# Finding the right pressure for the band gap of Ga4As3P (Pm)

The aim was a band gap of 0.74 eV for Ga4As3P (Pm), within 0.01 eV, by adjusting the pressure. All runs were PBEsol calculations in VASP. Bear in mind that the only settings available for runs are 0, 0.5, 1, 1.5 and 2 GPa.

A first calculation at 0 GPa came out at 0.69 eV. The first run used a setting at one end of the range, and its result was too low. That leaves only the settings on one side, so I tried 0.5 GPa next, which gave 0.72 eV. Fitting a straight line to the last two runs points to about 0.83 GPa. The run at 1 GPa, as close to that as the settings allow, gave 0.74 eV. That falls within the tolerance, so no further runs were needed.